The question was at which biaxial strain in the (0001) plane the volume per atom of NiAs2O6 (P-31m) reached 10.00 Å³, within 0.02 Å³. It was answered with PBE calculations in VASP. Runs were available for -1, 0, +1 and +2 %, and only for these.

Starting at +1 %, the calculation returned 10.29 Å³.

It is known that stretching a crystal usually gives it more volume. With the value too high, -1 % was chosen next and gave 10.01 Å³. The search ended here, since the result was within the tolerance.